The question addressed here is what strain along [11-20] under uniaxial stress gives NbMoSe4 (P-3m1) a volume per atom of 21.219 Å³, allowing a deviation of 0.010 Å³. It is answered by calculations with r2SCAN+D3(BJ) in GPAW. Only the following settings can be computed: -0.75, 0, +0.75 and +1.5 %.

The value obtained at +1.5 %, the starting point, is 21.394 Å³. So far the value is too high. It is known that stretching a crystal usually gives it more volume. The search therefore continues with +0.75 %, and the result is 21.306 Å³. A linear estimate from the last two results places the target near +0.01 %, so the next run is made at 0 %, yielding 21.213 Å³. This agrees with the target of 21.219 Å³ within the tolerance, and the search ends after three runs.